The question is which of 9 crystals with the zinc-blende structure that contain selenium has a mean nearest-neighbour distance of 2.678 Å, within 0.010 Å. The mean nearest-neighbour distance is calculated with PET-OMat-S in UPET 0.3.1, one candidate at a time.

The mean atomic mass of each candidate is already known and listed below.

<table>
<tr><th>candidate</th><th>mean atomic mass (u)</th></tr>
<tr><td>ZnSe</td><td>72.18</td></tr>
<tr><td>TlSe</td><td>141.68</td></tr>
<tr><td>CdSe</td><td>95.69</td></tr>
<tr><td>GaSe</td><td>74.35</td></tr>
<tr><td>HgSe</td><td>139.78</td></tr>
<tr><td>CrSe</td><td>65.48</td></tr>
<tr><td>BeSe</td><td>43.99</td></tr>
<tr><td>AgSe</td><td>93.42</td></tr>
<tr><td>CuSe</td><td>71.26</td></tr>
</table>

Within crystals with the zinc-blende structure that contain selenium, those with a higher mean atomic mass have mostly shown a larger mean nearest-neighbour distance in earlier results, and the selection follows this rule.

The search opens with TlSe, at 2.918 Å. Since the result exceeds the target, the next choice is AgSe, whose mean atomic mass of 93.42 u is lower. It yields 2.583 Å. A straight line through the last two results puts the target at a mean atomic mass of about 107.11 u. Of the remaining candidates, CdSe comes nearest with 95.69 u and gives 2.688 Å. This crystal meets the target of 2.678 Å, so the search ends after three runs.